**Selecting from crystals that contain germanium by density**

Using MACE-MPA-0 in MACE 0.3.16, the density is calculated for candidates from 10 crystals that contain germanium in turn until one lies within 0.30 g/cm³ of 3.86 g/cm³. The following table gives the known mean atomic mass of each candidate.

```json
[
  {"candidate": "Ta3Si4Ge2", "structure": "C2", "mean atomic mass (u)": 89},
  {"candidate": "V6RuGe", "structure": "Pm-3", "mean atomic mass (u)": 60},
  {"candidate": "Al4GeO8", "structure": "C2/m", "mean atomic mass (u)": 24},
  {"candidate": "Li4GeO4", "structure": "P-1", "mean atomic mass (u)": 18},
  {"candidate": "Ta4GeC3", "structure": "P-43m", "mean atomic mass (u)": 104},
  {"candidate": "NiRuGe2", "structure": "Pmn2_1", "mean atomic mass (u)": 76},
  {"candidate": "Zn3Si2GeP6", "structure": "C2", "mean atomic mass (u)": 43},
  {"candidate": "Ge2SnTe3", "structure": "P4/mmm", "mean atomic mass (u)": 108},
  {"candidate": "GeC", "structure": "R3m", "mean atomic mass (u)": 42},
  {"candidate": "SiGe2P4", "structure": "P2_1/m", "mean atomic mass (u)": 42}
]
```

To steer the search, the trend from earlier results for crystals that contain germanium is used. Where the mean atomic mass is higher, the density is mostly higher as well.

1. Ta3Si4Ge2 is calculated first and gives 9.87 g/cm³.
2. Since the value is above the target, a crystal with a lower mean atomic mass is chosen next. This is Al4GeO8 (24 u), which gives 3.86 g/cm³.

This is within the tolerance. The search ends after two runs with this crystal.